At which thickness of a film with (11-20) faces does SrHfB2C2 (P-3m1) reach a surface energy of 1.189 J/m², within 0.010 J/m²? We settle this with PET-MAD-S 1.6 calculations done in UPET. The calculations can be done at 4.4, 5.9, 7.4 and 8.9 Å and at no other settings.

At 7.4 Å, the starting point, the result is 1.005 J/m². The result falls short of the target, but one run alone cannot show which way to move. We therefore ran 5.9 Å, which gives 1.101 J/m². Since the last step did not go far enough, the next setting is 4.4 Å, further in the same direction, with a result of 1.192 J/m². That meets the target of 1.189 J/m² within the tolerance, which ends the search after three runs.